Among 11 crystals that contain tin, we calculate the minimum direct gap of one candidate at a time with rev-vdW-DF2 in VASP, looking for one within 0.040 eV of 0.493 eV. Each candidate's mean atomic mass is known in advance, as the table shows:

| candidate | mean atomic mass (u) |
|---|---|
| Mg2CdSn5O8 (Pm) | 55.2 |
| Sn8TeO7 (Cm) | 74.3 |
| GeSnO2 (Pma2) | 55.8 |
| SrSnO2 (P4mm) | 59.6 |
| GeSnSeS (Pmn2_1) | 75.6 |
| Sn3Bi6Te11Se (Cm) | 147.3 |
| Ge4SnTe4S (R3m) | 95.2 |
| Sn4AsClF4 (Cm) | 66.1 |
| CdSnTeSe (Pmn2_1) | 109.4 |
| Sn2TeSe (P2_1/m) | 111.0 |
| HfSnSe4 (P-3m1) | 102.2 |

The choice is guided by a pattern seen earlier in crystals that contain tin. Those whose mean atomic mass is higher mostly have a smaller minimum direct gap.

The first candidate is Sn4AsClF4, with a minimum direct gap of 0.572 eV. That is too high, so the next pick has a higher mean atomic mass: Sn8TeO7, at 74.3 u. It gives 1.363 eV. The result for Sn8TeO7 moved away from the target, against the rule of thumb, so the mean atomic mass is not all that counts. The search goes on. To bring the value down, a higher mean atomic mass was needed. Sn2TeSe, at 111.0 u, was calculated and returned 0.478 eV. This crystal fits the target of 0.493 eV, and the search ends here.